At which biaxial strain in the (001) plane does the mean nearest-neighbour distance of SiGe5N8 (Pm) reach 1.7826 Å, within 0.0010 Å? Calculations with PBEsol in the unnamed code answer this question. For this search, the permitted settings are -3.6, -2.4, -1.2 and 0 % and no others.

With the first setting, 0 %, the value is 1.8070 Å. So far the value is too high. Since stretching a crystal usually moves its atoms apart, the next setting lies on the side that corrects this, and −1.2 % gives 1.7988 Å.

A straight line through the last two runs reaches the target at about −3.6 %. The nearest available setting is −3.6 %, which gives 1.7830 Å. Since the result falls within the tolerance of the target, the search ends.